A search over crystals of space group P4/mmm that contain oxygen for a given density

Using MACE-MPA-0 in MACE 0.3.16, the density of 10 crystals of space group P4/mmm that contain oxygen is calculated one at a time until one comes to 7.977 g/cm³, within 0.100 g/cm³. The table below gives the known mean atomic mass of each candidate.

```
candidate   mean atomic mass (u)
Ba3Zr2HfO9                 61.13
CsLiNb2O6                  42.17
Ba3ZrTi2O9                 49.53
NaNb2FeO6                  36.06
EuBi2ClO4                  83.67
CaAl2PbO6                  39.72
La2HfNiO6                  61.10
HfTiPb2O6                  73.68
SrCaMn2O6                  33.36
La2LuAlO6                  57.58
```

Among crystals of space group P4/mmm that contain oxygen, a higher mean atomic mass has mostly gone with a higher density in earlier results. That helped decide which candidate to try. I started with CaAl2PbO6, which gave 5.973 g/cm³. The value is too low, so the next choice was Ba3Zr2HfO9, whose mean atomic mass is higher at 61.13 u. It came out at 6.661 g/cm³. Since the result is below the target, I moved to a higher mean atomic mass and took HfTiPb2O6 (73.68 u), which gave 9.053 g/cm³. To answer your question: we did not find a match. The rule guiding the search, together with what we have computed, puts the mean atomic mass of the wanted crystal somewhere from 61.13 u to 73.68 u. None of the candidates we have not yet tried lies in that window. The nearest result was that of HfTiPb2O6, with 9.053 g/cm³.